Question: which of 9 crystals of space group C2/m has an effective hole mass of 2.655 mₑ, within 0.060 mₑ? The effective hole mass is calculated for one candidate at a time, with r2SCAN+D3(BJ) in GPAW. From previous calculations, the band gap of each candidate is listed below.

<table>
<tr><th>candidate</th><th>band gap (eV)</th></tr>
<tr><td>AlSe</td><td>1.6</td></tr>
<tr><td>ZrHf4Se10</td><td>0.7</td></tr>
<tr><td>Ga2SeS</td><td>1.7</td></tr>
<tr><td>TeCl</td><td>1.0</td></tr>
<tr><td>Bi6Te7Se2</td><td>0.7</td></tr>
<tr><td>BiBr3</td><td>3.0</td></tr>
<tr><td>Cd3Bi2S2Cl8</td><td>3.0</td></tr>
<tr><td>AlTe</td><td>1.8</td></tr>
<tr><td>BiSbTe3</td><td>0.4</td></tr>
</table>

Guide for the choice: in earlier results for crystals of space group C2/m, band gap and effective hole mass mostly rise together. Starting with AlSe, the effective hole mass comes out at 0.462 mₑ. The result lies below the target. The next candidate therefore has a larger band gap: BiBr3, at 3.0 eV, which gives 2.684 mₑ. Match found. The search ends with this crystal.